# Finding the biaxial strain in the (0001) plane at which Al2In3As5 (R3m) reaches a target mean nearest-neighbour distance

The question here is at which biaxial strain in the (0001) plane the mean nearest-neighbour distance of Al2In3As5 (R3m) reaches 2.529 Å, within 0.001 Å, and we answer it with r2SCAN calculations in the unnamed code. We're limited here, because the only settings available for a run are -1, 0, +1 and +2 %.

First we try 0 %. That gives 2.538 Å. The value so far is too high, and since stretching a crystal usually moves its atoms apart, the next setting to try is -1 %, which gives 2.529 Å. That is within the tolerance of the target, so the search stops here.